The target is a volume per atom of 13.19 Å³ for CoNiPt2 (Pmmm), with a tolerance of 0.03 Å³. Runs with SevenNet-l3i5 in SevenNet are made at different values of the biaxial strain in the (001) plane until it is met. Calculations are available only at -4.5, -3, -1.5 and 0 %.

Starting at 0 %, the calculation returns 13.43 Å³. Because stretching a crystal usually gives it more volume, the search can respond to a value that is too high in a definite way. It continues with -1.5 %. That run gives 13.19 Å³. This result is within the tolerance. No further run is needed.